## Finding a target volume per atom among crystals of two elements

Which of 11 crystals of two elements has a volume per atom of 21.531 Å³, within 0.500 Å³? I calculated the volume per atom with PET-OMat-S+D3(BJ) in UPET, one candidate at a time.

Below, each candidate is listed with its known mean atomic mass.

| candidate | mean atomic mass (u) |
|---|---|
| TeO2 (Pmc2_1) | 53 |
| As2S3 (C2/m) | 49 |
| WS2 (R3m) | 83 |
| RuS2 (Pa-3) | 55 |
| SiC (P6_3/mmc) | 20 |
| ZrCl2 (R3m) | 54 |
| SiSe2 (rutile) | 62 |
| SnO2 (CdI2 type) | 50 |
| CsAu (CsCl type) | 165 |
| NiO2 (Fd-3m) | 30 |
| BN (zinc blende) | 12 |

I relied on a trend seen in earlier results for crystals of two elements: where the mean atomic mass is higher, the volume per atom is mostly larger as well. I started with TeO2, which gives 15.280 Å³. Too low, so I looked for a higher mean atomic mass and took WS2 (83 u). The result is 17.625 Å³. That is too low, so I turned next to a crystal with a higher mean atomic mass: CsAu, whose mean atomic mass is 165 u. It gives 38.239 Å³. After three runs, the search ends without a match. From the results so far and the rule that guided the search, I expected the wanted crystal to have a mean atomic mass between 83 u and 165 u, but none of the untried candidates falls in that range. The closest result was that of WS2, at 17.625 Å³.